### Target effective hole mass among crystals that contain bismuth

Which of 10 crystals that contain bismuth has an effective hole mass of 0.61 mₑ, within 0.08 mₑ? Candidates are calculated one at a time with r2SCAN in VASP. For each candidate, the minimum direct gap has been calculated before. These values are summarised in the table that follows.

| candidate | structure | minimum direct gap (eV) |
|---|---|---|
| Ag2BiO3 | Pnn2 | 1.0 |
| YScBi2O6 | P3m1 | 2.5 |
| Ca2Mg4Bi3P | P3m1 | 1.0 |
| NaZr2BiO6 | R3 | 3.7 |
| NbFeBi | half-Heusler | 1.5 |
| Li6BiSb | R-3m | 1.6 |
| Ca2Mg4Bi3As | P3m1 | 1.0 |
| ScAl2BiO6 | R3 | 3.5 |
| Bi5Sb3S12 | Pm | 1.6 |
| Ca2Mg4Bi3Sb | P3m1 | 1.4 |

Among crystals that contain bismuth, a larger minimum direct gap mostly goes with a larger effective hole mass. This is known from earlier results. We use it to choose the next candidate.

1. The first calculation, for Li6BiSb, gives 0.25 mₑ.
2. The value lies below the target. The next choice is YScBi2O6, with a larger minimum direct gap of 2.5 eV. It gives 0.60 mₑ.

The result agrees with the target of 0.61 mₑ within the tolerance. This crystal is the one looked for.